This search looks for the strain along [001] under uniaxial stress that brings the volume per atom of ScInGeSe4 (I-4m2) to 23.09 Å³ within 0.02 Å³, using GPAW 26.7.0 with PBEsol. Only the following settings are available for runs: -3, -2, -1 and 0 %.

Running at 0 % first, we obtain 23.42 Å³. The current result is too high. It is known that stretching a crystal usually gives it more volume, so the search continues with -1 %. This gives 23.25 Å³. The last two results, joined by a straight line, point to about -1.9 %. Running at the nearest available setting, -2 %, gives 23.10 Å³. This is within the tolerance of the target, so the search stops here.